The volume per atom of Pb8TeSeS6 (R-3m) depends on the strain along [0001] under uniaxial stress. The setting at which it reaches 28.26 Å³, within 0.01 Å³, is located here by calculations with PBE in VASP 6.6.1. Calculations can be performed only at the following settings: -1.5, -1, -0.5 and 0 %.

A first calculation at 0 % yields 28.40 Å³. The value obtained so far is too high. Since stretching a crystal usually gives it more volume, the next run is made at -1 %, which gives 28.30 Å³. Drawing a straight line through the two most recent results, one expects the target at roughly -1.40 %. At -1.5 %, the nearest setting to this, the value is 28.26 Å³. It agrees with the target of 28.26 Å³ within the tolerance, which concludes the search.